We search 13 crystals that contain tin for one with an effective electron mass of 0.341 mₑ, within 0.020 mₑ, and calculate the effective electron mass with PBEsol in GPAW 26.7.0 for one candidate at a time.

The following table collects the band gap of the candidates from earlier calculations.

| candidate | band gap (eV) |
|---|---|
| Mg4ZrSi2SnN8 (P1) | 2.546 |
| ZrSnSe4 (I-4) | 0.823 |
| Be2GeSnP4 (I-4) | 0.775 |
| TiGe2SnO6 (P4mm) | 1.089 |
| Si2SnCO8 (C2) | 3.016 |
| Li2SnCl6 (Fm-3m) | 2.162 |
| Si5SnN8 (Pm) | 2.965 |
| Cs3Sn2PbBr9 (P-3m1) | 0.543 |
| Al2SnPbO6 (R3) | 1.217 |
| HfSnO4 (Cc) | 3.832 |
| CdSnO3 (R3c) | 0.732 |
| GeSnS2 (Pm) | 0.316 |
| Cs2SnPbBr5Cl (Amm2) | 0.736 |

The choice follows a trend from earlier results for crystals that contain tin: where the band gap is larger, the effective electron mass is mostly larger.

First we calculate HfSnO4 and obtain 0.988 mₑ. The last value lies above the target, so the next candidate needs a smaller band gap. We choose ZrSnSe4 (0.823 eV), which gives 0.671 mₑ. Too high. We therefore turn to GeSnS2, whose band gap is smaller at 0.316 eV, and obtain 0.195 mₑ. By linear estimate from the last two results, the target lies near a band gap of 0.472 eV. The closest remaining candidate, Cs3Sn2PbBr9 at 0.543 eV, gives 0.117 mₑ. Cs3Sn2PbBr9 does not follow the rule of thumb: its result moves away from the target. Other factors besides band gap play a part, and we keep searching. We are below the target and move to a larger band gap: Cs2SnPbBr5Cl, at 0.736 eV, yields 0.146 mₑ. The last value lies below the target, so the next candidate needs a larger band gap. We choose Be2GeSnP4 (0.775 eV), which gives 0.332 mₑ. This crystal is the one the search looks for, so it ends here.